I went looking among 11 crystals of space group Imm2 for one with a formation energy of -0.360 eV/atom (tolerance 0.080 eV/atom), running SevenNet 0.13.0 with SevenNet-l3i5 on one candidate after another. For each candidate, the volume per atom is known from calculations done before:

| candidate | volume per atom (Å³) |
|---|---|
| Ti3SiO4 | 10.62 |
| HfIn2Cu2SnO8 | 13.24 |
| In5AsP4 | 27.04 |
| SrCaTa2O6 | 12.98 |
| BaSrPb2O6 | 16.03 |
| ZrHfTi2VN5 | 10.49 |
| SiGe | 21.97 |
| Ge9Sn | 24.78 |
| AlIn2P2N | 19.99 |
| Sr6SiGeO2 | 26.19 |
| ZrHfNb2MoN5 | 11.29 |

The choice was guided by earlier results on crystals of space group Imm2: those with a larger volume per atom mostly also have a higher formation energy.

I began with BaSrPb2O6 and found a formation energy of -1.707 eV/atom. As the last result was too low, the search moved to a larger volume per atom and took Ge9Sn (24.78 Å³), giving 0.009 eV/atom. A linear estimate from the two latest results gives a volume per atom near 22.90 Å³. I picked SiGe, whose volume per atom of 21.97 Å³ is closest, and found 0.002 eV/atom. The result exceeded the target, and a candidate with a smaller volume per atom was chosen, AlIn2P2N at 19.99 Å³. This gave -0.243 eV/atom. The search has come up empty. From what I have computed so far, and from the rule that steered the search, the volume per atom of the crystal we are after ought to lie between 16.03 Å³ and 19.99 Å³. None of the untried candidates has a value there. For AlIn2P2N I found -0.243 eV/atom, which is the closest result.